**Which of the crystals of four elements reaches a wanted effective electron mass**

Here I try to find, out of 12 crystals of four elements, one whose effective electron mass is 0.12 mₑ within 0.03 mₑ. Each candidate is calculated separately with PBEsol in VASP.

The table gives the band gap of each candidate, taken from earlier calculations.

| candidate | band gap (eV) |
|---|---|
| ScAl3In2N6 (P3m1) | 0.75 |
| GaBPN (P3m1) | 0.44 |
| Zr2SiGe3N8 (Cm) | 1.08 |
| MnAg2GeS4 (I-42m) | 0.31 |
| Zn3HgTeSe3 (Cm) | 0.37 |
| Ba3SrSi4N8 (Cm) | 2.85 |
| K4ZnCd3O6 (P1) | 0.76 |
| AgAuRe2O8 (I-4) | 1.13 |
| Cs2Pb2Br5Cl (Fmm2) | 1.69 |
| Ti4PdPt3Ge4 (P-43m) | 0.87 |
| YAlInN3 (P2_1) | 2.00 |
| GaIn3Cu4O8 (P-3m1) | 0.37 |

In earlier results for crystals of four elements, the effective electron mass mostly rises with the band gap, so a larger band gap points to a larger effective electron mass. I picked candidates on that basis.

The first candidate is GaIn3Cu4O8, with an effective electron mass of 0.48 mₑ. Too high, so next comes MnAg2GeS4 with a smaller band gap of 0.31 eV, giving 0.14 mₑ. It matches the target of 0.12 mₑ, so the search ends with this crystal.